Search among 13 crystals of space group C2 for a transverse speed of sound of 3.568 km/s, within 0.100 km/s. Each transverse speed of sound is calculated separately, with SevenNet-l3i5 in SevenNet 0.13.0. The table gives the mean atomic mass, known for all candidates.

<table>
<tr><th>candidate</th><th>mean atomic mass (u)</th></tr>
<tr><td>VSn3Se2S6</td><td>63.1</td></tr>
<tr><td>K6TaNbO16</td><td>31.9</td></tr>
<tr><td>ScInSi2O7</td><td>29.8</td></tr>
<tr><td>Mg3ZnGe4O12</td><td>31.0</td></tr>
<tr><td>ScGaSi2O7</td><td>25.7</td></tr>
<tr><td>Ga3In2P5</td><td>59.4</td></tr>
<tr><td>Lu2TaNbO8</td><td>62.6</td></tr>
<tr><td>SiC3O8</td><td>16.0</td></tr>
<tr><td>YInSi2O7</td><td>33.8</td></tr>
<tr><td>LuYTa2O8</td><td>62.8</td></tr>
<tr><td>LiAl4Cu3O8</td><td>27.1</td></tr>
<tr><td>ScAlSi2O7</td><td>21.8</td></tr>
<tr><td>Si2CO6</td><td>18.2</td></tr>
</table>

For crystals of space group C2, a higher mean atomic mass mostly goes with a lower transverse speed of sound. We use this to pick the next candidate. First candidate: ScGaSi2O7, giving 4.216 km/s. Since the result is too high, the next candidate has a higher mean atomic mass. This is YInSi2O7, with 33.8 u. Its result: 3.626 km/s. That is close enough to 3.568 km/s. This crystal is the answer.